We ask at which pressure the Drude plasma energy of TaV2 (cubic Laves) reaches 3.58 eV, within 0.01 eV, and answer with PBEsol calculations in the unnamed code. Runs are available at 0, 2, 4 and 6 GPa and at no other setting.

Our first run uses 0 GPa and returns 3.45 eV.

The opening run at the edge of the range returns a value below the target. That leaves settings on one side only, and 4 GPa comes next, with a result of 3.54 eV.

From the last two runs, a linear estimate puts the target at about 5.8 GPa. The run at 6 GPa, the nearest available setting, returns 3.58 eV.

That meets the target of 3.58 eV within the tolerance, and the search stops after three runs.